The search asks which of 12 films with (001) faces has an ionisation energy of 8.1 eV, within 0.2 eV. The ionisation energy is calculated with PBE+D3(BJ) in VASP, one candidate at a time. Structural relaxation was done in a separate, earlier step with PBEsol, and the values here were computed on the resulting structures. The table below shows the band gap of every candidate, as known from earlier calculations.

| candidate | crystal structure | film | band gap (eV) |
|---|---|---|---|
| SnO2(001) | rutile | 6.4 Å | 0.8 |
| SiO2(001) | P4_12_12 | 8.8 Å | 3.6 |
| Ge(001) | diamond | 10.0 Å, H-capped | 1.1 |
| SiGeO4(001) | C2 | 6.3 Å | 2.9 |
| ZnO(001) | rock salt | 8.5 Å | 0.8 |
| KCl(001) | rock salt | 18.7 Å | 5.1 |
| Ca3AsN(001) | Pnma | 13.3 Å | 0.5 |
| SrMgO2(001) | Pnma | 16.3 Å | 2.9 |
| KAgSiO3(001) | C2/c | 10.0 Å | 2.2 |
| Na3PS4(001) | I-43m | 17.3 Å | 2.4 |
| SiGeSn(001) | C2/m | 5.3 Å, H-capped | 1.3 |
| Na3AlP2(001) | Ibam | 6.7 Å | 1.0 |

Earlier results for films with (001) faces show that those with a larger band gap mostly have a higher ionisation energy, and this guided the choice of candidates.

A first calculation, for Na3AlP2(001), returns 4.0 eV. That result is too low, so the next candidate is a crystal with a larger band gap: SiO2(001), whose band gap is 3.6 eV. It gives 8.1 eV. With this the search ended, since this crystal meets the target of 8.1 eV, after two runs in total.